### The pressure at which HfTi2NbSi4 (Pmmm) attains a prescribed lattice parameter a

For HfTi2NbSi4 (Pmmm), the pressure is to be found at which the lattice parameter a equals 3.614 Å within 0.003 Å. To this end, a series of calculations is performed in UPET 0.3.1 with PET-MAD-S 1.6. Runs were possible at 0, 2.5, 5, 7.5 and 10 GPa only, and the discussion below is confined to these settings.

At 2.5 GPa, the initial calculation yields a value of 3.620 Å.

At 5 GPa, the calculation gives 3.606 Å. This setting was selected because the preceding value was too high and because pressure usually shortens the lattice parameters. It follows that none of the available settings satisfies the criterion. The target of 3.614 Å lies between the values obtained at 2.5 GPa and 5 GPa, two neighbouring settings, but each deviates by more than the tolerance. The smaller deviation belongs to 2.5 GPa, at 3.620 Å. By linear interpolation, the target would be reached at approximately 3.6 GPa.